# Searching crystals that contain aluminium for a target volume per atom

Among 13 crystals that contain aluminium, one with a volume per atom of 15.0 Å³ is sought. The tolerance is 0.6 Å³. Candidates are calculated one after the other with PET-OMat-S in UPET. The mean atomic mass of every candidate is already known. It is listed below.

| candidate | mean atomic mass (u) |
|---|---|
| YAl2GaN4 (Cm) | 34 |
| La3ScAl2O9 (P4/mmm) | 44 |
| Ti2AlCo (P4/mmm) | 45 |
| Al2GaBBi4 (P3m1) | 121 |
| Al3CuRu2 (Cmmm) | 58 |
| Al3Ag (P6_3/mmc) | 47 |
| TiTaAl3Ni3 (R3m) | 61 |
| HfTiTaAl9 (Fmm2) | 54 |
| Al5Ga6InSb9As3 (Cm) | 83 |
| TiNbAl2 (Pmmm) | 49 |
| TiNbAl2Co4 (P4/mmm) | 54 |
| Al3Au (Cu3Au type) | 69 |
| AlCuPd2 (I4/mmm) | 76 |

Among crystals that contain aluminium, a higher mean atomic mass mostly goes with a larger volume per atom. Earlier results show this. The choice of candidate follows from it.

First candidate: HfTiTaAl9. The calculation gives 16.3 Å³. The result is above the target. So a crystal with a lower mean atomic mass comes next: TiNbAl2, at 49 u. It yields 16.5 Å³. For TiNbAl2, the value went the wrong way. The rule of thumb failed here. The mean atomic mass alone does not decide. The search continues. To bring the value down, the next candidate needed a lower mean atomic mass, so I took La3ScAl2O9 (44 u), which gave 11.9 Å³. The result is below the target. So a crystal with a higher mean atomic mass comes next: Al3Ag, at 47 u. It yields 18.5 Å³. This lies above the target. The search moves to a lower mean atomic mass. The candidate is Ti2AlCo (45 u), and it gives 14.7 Å³. With 14.7 Å³, Ti2AlCo is close enough to 15.0 Å³. The search ends here.